Target: a lattice parameter a of 4.31 Å for BAsO4 (I-4), within 0.01 Å. I vary the pressure and calculate with PET-OMat-S, using UPET. I can only run the calculation at 0, 3, 6 and 9 GPa.

I start at 0 GPa. It gives 4.59 Å. Current result: too high. Because pressure usually shortens the lattice parameters, the next setting is 6 GPa. It gives 4.40 Å.

The last two points, joined by a straight line, put the target near 8.8 GPa. Closest available: 9 GPa. It gives 4.31 Å. That is within the tolerance, so I stop here.

Below are all runs, in the order in which I ran them.

| pressure (GPa) | a (Å) |
|---|---|
| 0 | 4.59 |
| 6 | 4.40 |
| 9 | 4.31 |